The aim is to identify the share of In replaced by Al for which InSe (R3m) exhibits a volume per atom of 28.666 Å³ within 0.200 Å³. The calculations employ LDA as implemented in SIESTA 5.4.2. The available runs are restricted to settings of 0, 25, 50, 75 and 100 %.

The first run, at 100 %, gives 24.361 Å³. A result that is too low at the outermost setting leaves only one direction open. The subsequent run therefore used 50 %, for which the value was 26.278 Å³.

The result approached the target without attaining it, and the next setting, 25 %, lies further on. It returns 27.453 Å³. The change was in the correct direction yet insufficient. Continuing to 0 % yields 28.544 Å³. With this result inside the tolerance, the search is complete after four runs in total.